At which biaxial strain in the (0001) plane does the minimum direct gap of AlGaO3 (R3m) reach 2.828 eV, within 0.020 eV? This was determined by TPSS calculations in VASP. The available settings are limited to -2, -1, 0, +1 and +2 %.

The value obtained at 0 %, the starting point, is 2.694 eV. This is below the target. Since a single run does not show which direction to take, a second run is made at -1 %, giving 2.817 eV. This result is close enough to the target, within the stated tolerance, and the search ends at this point.